The band gap of Na2ReI6 (single layer) as a function of share of I replaced by Br, and where it meets the target

The aim here is a band gap of 1.685 eV for Na2ReI6 (single layer), accurate to 0.010 eV, and the setting to vary is the share of I replaced by Br. All runs use r2SCAN in VASP. The geometry of each crystal comes from an earlier relaxation with PBEsol. The calculations are limited to a fixed set of settings, namely 0, 33.3, 50, 83.3 and 100 %, and no values in between are available.

The first run, at 0 %, gives 1.640 eV. The first run used a setting at one end of the available range, and its value came out too low. Only settings on one side remain, so the next run uses 33.3 %. It gives 1.642 eV. The step helped but fell short, so we push on to 50 %, which yields 1.691 eV. This is within the tolerance, and the search is complete after three runs.